Target: an ionisation energy of 4.987 eV for Li2S (antifluorite), within 0.010 eV. Calculations with BLYP in Quantum ESPRESSO 7.5 search over thickness of a film with (110) faces. Structural relaxation used a different method, r2SCAN. The search is limited to runs at 4, 6, 8.1 and 10.1 Å.

A first calculation at 6 Å yields 5.092 eV. Too high so far. With a single run the direction is unknown, so 10.1 Å is tried next: 5.199 eV. The value moved away from the target, so the search turns to 4 Å: 4.990 eV. This is within tolerance of the target, 4.987 eV, and the search ends after three runs.